Task: determine the biaxial strain in the (111) plane for which the mean nearest-neighbour distance of TiRuTe (half-Heusler) equals 2.5628 Å to within 0.0050 Å, using PBE calculations in VASP 6.6.1. The runs are restricted to 0, +1.5, +3 and +4.5 %, and no other settings are available.

The first run, at 0 %, gives 2.6560 Å.

The first run, at the outermost setting, gave a value that is too high. With that, the search can only move in one direction. Next comes +1.5 %, with a result of 2.6247 Å.

A straight line through the last two runs reaches the target at about +4.5 %. The nearest available setting is +4.5 %, which gives 2.5647 Å.

The result agrees with the target of 2.5628 Å within the tolerance, so no further runs are needed.